The task here is to find, among 12 crystals of space group I-4m2 that contain arsenic, a crystal whose band gap is 0.798 eV within 0.040 eV. Each candidate is calculated in turn with PBEsol in ABINIT.

The known values of the mean atomic mass for all candidates are collected in the table below.

\begin{tabular}{lr}
\hline
candidate & mean atomic mass (u) \\
\hline
In3SbAs2 & 102.68 \\
AlIn2As2P & 72.91 \\
Al2InSb2As & 81.20 \\
In3As2P & 87.55 \\
AlGa2As3 & 65.20 \\
Al3SbAs2 & 58.76 \\
Al2BAsP2 & 33.61 \\
Al2InAsP2 & 50.94 \\
Al3As2N & 40.80 \\
In3As2N & 84.72 \\
Ga3As2N & 62.17 \\
In2BAs2P & 70.21 \\
\hline
\end{tabular}

Earlier results for crystals of space group I-4m2 that contain arsenic show that those with a higher mean atomic mass mostly have a smaller band gap. We use this to guide the choice among the candidates. The search opens with In3As2N, which gives 0.000 eV. Since the value is too low, we choose Al2InAsP2, which has a lower mean atomic mass of 50.94 u. The calculation yields 1.413 eV. The linear estimate from the last two results is a mean atomic mass of about 65.64 u. Among the remaining crystals, AlGa2As3, with 65.20 u, is nearest, and its value is 0.810 eV. Since the result falls within the tolerance, the search ends with this crystal.